On the biaxial strain in the (001) plane needed for a given mean nearest-neighbour distance in EuGaRu2As (I4mm)

Which biaxial strain in the (001) plane gives EuGaRu2As (I4mm) a mean nearest-neighbour distance of 2.6240 Å, within 0.0010 Å, is determined here by calculations with MACE-MPA-0 in MACE 0.3.16. Runs could be performed at -0.75, 0, +0.75 and +1.5 % and at no other settings.

The first run, at 0 %, gives 2.6096 Å. Here the value was too low, and stretching a crystal usually moves its atoms apart. The next setting chosen on that basis was +1.5 %, giving 2.6241 Å. That result is within the tolerance, and no further runs were needed.